### Tuning the Drude plasma energy of Be (hcp) by strain along [0001] under uniaxial stress

At which strain along [0001] under uniaxial stress does the Drude plasma energy of Be (hcp) reach 6.0 eV, within 0.1 eV? I answer this question with calculations using PBEsol in VASP. Calculations are available only at the following settings: -2.4, -1.2, 0, +1.2 and +2.4 %.

I started the search at 0 %, where the value comes out as 5.7 eV. As the value is too low and its dependence on the setting is not yet known, I made a second run at -1.2 %. It gives 5.8 eV.

A linear estimate from the last two results places the target near -3.6 %. I therefore ran at -2.4 %, the closest setting available, which gives 6.0 eV. The result falls within the tolerance, and three runs were enough to reach it.

Every run mentioned above is listed in the next table, in the sequence in which I carried them out.

| strain (%) | Drude plasma energy (eV) |
|---|---|
| 0 | 5.7 |
| -1.2 | 5.8 |
| -2.4 | 6.0 |